At which strain along [001] under uniaxial stress does the density of La2InRu6Si3 (Pmm2) reach 8.65 g/cm³, within 0.01 g/cm³? Calculations with PBEsol in VASP 6.6.1 answer this. The data set covers -3, -1.5, 0, +1.5 and +3 % and no other settings.

At +3 %, the first run gives 8.57 g/cm³. The current value is too low. The next setting is +1.5 %, because stretching a crystal usually lowers its density. The result is 8.61 g/cm³.

A straight line through the last two runs reaches the target at about 0.0 %. The nearest available setting is 0 %. It gives 8.65 g/cm³. The result is within the tolerance, so no further run is needed.